A wanted mean nearest-neighbour distance for CdBr2 (single layer): finding the right biaxial strain in its plane

The task is to find the biaxial strain in its plane at which CdBr2 (single layer) has a mean nearest-neighbour distance of 2.800 Å, within 0.001 Å. For this, calculations are made with r2SCAN in the unnamed code. Runs are restricted to a fixed set of settings, namely -0.75, 0, +0.75 and +1.5 %.

First, the calculation is run at 0 %, giving 2.794 Å. So far the result is too low. It is known that stretching a crystal usually moves its atoms apart. Accordingly, +1.5 % is tried next, and 2.806 Å is obtained. If a straight line is drawn through the last two results, the target is reached at about +0.75 %. The run is made at the nearest available setting, +0.75 %, and gives 2.800 Å. This is within the tolerance, so the search is complete.